The aim was to find the biaxial strain in the (010) plane for which the in-plane stress of FeCoB2 (Pmn2_1) equals -2.97 GPa to within 0.70 GPa. To this end, PBEsol calculations were run with VASP. The accessible settings are restricted to -1.5, -0.75, +0.75 and +1.5 %, and no runs are possible at any other value.

The search was started at +0.75 %. The result was 3.27 GPa. So far the result is too high. It is known that more stretching needs more tensile stress. Accordingly, -1.5 % is chosen as the next setting, and -6.88 GPa is obtained.

According to a straight line through the last two runs, the target lies at about -0.63 %. The closest setting available, -0.75 %, gave -3.37 GPa. The target of -2.97 GPa is thus met within the tolerance, and the search is ended after three runs.